Using MACE-MPA-0+D3(BJ) in MACE, we searched among 9 crystals that contain antimony for one whose maximum zone-centre phonon frequency without LO shift is 295 cm⁻¹, allowing a deviation of 8 cm⁻¹, and calculated the candidates one by one.

Earlier calculations have already given the bulk modulus for every candidate, and these values are collected in the following table.

| candidate | structure | bulk modulus (GPa) |
|---|---|---|
| GaBSbP | P3m1 | 81.56 |
| Sb2Te2Se | P-1 | 33.96 |
| Sb2SeSI2 | Pmc2_1 | 21.69 |
| InSbTe2Se | R3m | 30.15 |
| BiSbTe2S | C2/m | 32.71 |
| Bi3SbTe4Se2 | Pm | 35.66 |
| AlSb | wurtzite | 59.11 |
| Al4SbAsP2 | P-42m | 87.51 |
| Al2Ga2InSb5 | R3m | 53.42 |

Within crystals that contain antimony, earlier results show the bulk modulus and the maximum zone-centre phonon frequency without LO shift rising together for the most part, with a higher bulk modulus mostly meaning a higher maximum zone-centre phonon frequency without LO shift, and this informed the order of the search.

The first candidate was Al4SbAsP2, whose maximum zone-centre phonon frequency without LO shift came out as 391 cm⁻¹. The result was too high. We therefore chose a candidate with a lower bulk modulus, AlSb with 59.11 GPa, and obtained 294 cm⁻¹. The search therefore stopped with this crystal as the one being looked for.